### Matching the density to a target across crystals of two elements

Among 14 crystals of two elements, which reaches a density of 7.1 g/cm³ to within 0.5 g/cm³? VASP 6.6.1 calculations with PBE, one candidate at a time, will tell.

The mean atomic mass of each candidate, known beforehand, is listed below.

\begin{tabular}{lrr}
\hline
candidate & structure & mean atomic mass (u) \\
\hline
Mg3Cl & Cu3Au type & 27 \\
Li4Si & Cmmm & 11 \\
Zr5Si & R32 & 81 \\
BePt & zinc blende & 102 \\
CuH2 & CdI2 type & 22 \\
ZrTa3 & Cu3Au type & 159 \\
NaIr2 & P4\_2/nmc & 136 \\
TlPt & P6/mmm & 200 \\
AuI3 & ReO3 type & 144 \\
Be3B2 & C2/m & 10 \\
CuO & WC type & 40 \\
La2O & P4/mmm & 98 \\
Al2Cl & P4/nmm & 30 \\
Cr2O3 & R-3c & 30 \\
\hline
\end{tabular}

Guide for the choice: in earlier results for crystals of two elements, the density was mostly higher where the mean atomic mass was higher.

1. Starting with Cr2O3, the density comes out at 5.1 g/cm³.
2. Too low, so next comes a crystal with a higher mean atomic mass: CuO, at 40 u. It gives 6.8 g/cm³.

This is the crystal that was looked for. Total: two runs.